For Zr3HfO8 (I-42m), the biaxial strain in the (001) plane is varied until the band gap comes to 3.83 eV within 0.02 eV, with each run calculated by PBE in VASP 6.6.1. At present, the calculations can be carried out at 0, +0.75, +1.5 and +2.25 % only.

A first run at +0.75 % comes out at 3.99 eV. The result lies above the target. To find out which way to move, a second run is made at +1.5 %, giving 3.84 eV. This lies within the tolerance, so the search ends here.